**Finding the biaxial strain in the (001) plane that gives Cu2HgGeS4 (I-42m) a chosen mean nearest-neighbour distance**

The task is to find the biaxial strain in the (001) plane at which Cu2HgGeS4 (I-42m) has a mean nearest-neighbour distance of 2.3376 Å, within 0.0008 Å, using SevenNet-0 in SevenNet. Calculations are available only at -2, -1, 0, +1 and +2 %.

Starting at 0 %, the value is 2.3287 Å. +1 % comes next and gives 2.3328 Å. It was chosen because the value so far is too low and stretching a crystal usually moves its atoms apart. Through the last two results, a straight line meets the target at about +2.2 %, so the next run is at +2 %. It gives 2.3372 Å. The result is within the tolerance, and no further run is needed.

All runs described above are collected here in order.

```json
[
  {"strain (%)": 0, "mean nearest-neighbour distance (Å)": 2.3287},
  {"strain (%)": 1, "mean nearest-neighbour distance (Å)": 2.3328},
  {"strain (%)": 2, "mean nearest-neighbour distance (Å)": 2.3372}
]
```